### Finding the biaxial strain in the (010) plane that gives NiAg2Pd (Pmmm) a target mean nearest-neighbour distance

Using PBE in GPAW, we looked for the biaxial strain in the (010) plane at which the mean nearest-neighbour distance of NiAg2Pd (Pmmm) equals 2.733 Å to within 0.001 Å. Runs are only possible at the following settings: -0.8, 0, +0.8 and +1.6 %.

At +1.6 %, the first calculation yields 2.756 Å. Our current value is too high. Physics points the way here: stretching a crystal usually moves its atoms apart. Following that, we moved to +0.8 % and obtained 2.752 Å. The change was in the right direction but not large enough, so the next run at 0 % goes further and gives 2.744 Å. A straight line through the last two runs reaches the target at about -1.10 %. The nearest available setting is -0.8 %, and it gives 2.732 Å. With that, the result sits within the tolerance of the target, and the search closes after four runs.